Candidate search for a given elastic constant C11 among elemental crystals

Which of 14 elemental crystals has an elastic constant C11 of 549.9 GPa, within 10.0 GPa? The elastic constant C11 is calculated with CHGNet 0.3.0 in the chgnet package for one candidate at a time. For each candidate, the volume per atom is already available from earlier calculations. Values are listed below.

| candidate | structure | volume per atom (Å³) |
|---|---|---|
| Mo | bcc | 15.9 |
| C | diamond | 5.7 |
| In | bcc | 28.1 |
| Bi | bcc | 32.3 |
| S | Pm-3m | 16.8 |
| La | hcp | 37.7 |
| Y | fcc | 32.9 |
| Ta | bcc | 18.4 |
| Ac | fcc | 45.4 |
| Fe | bcc | 11.5 |
| Sb | bcc | 27.4 |
| Sn | diamond | 36.9 |
| Co | fcc | 10.8 |
| Sb | fcc | 27.5 |

For elemental crystals, earlier results indicate that elastic constants C11 mostly fall as volumes per atom rise. Candidates are chosen accordingly.

First candidate: Ta. Its elastic constant C11 is 225.4 GPa.

Below target. C, whose volume per atom is smaller at 5.7 Å³, gives 554.4 GPa.

This crystal satisfies the search for 549.9 GPa. Total: two runs.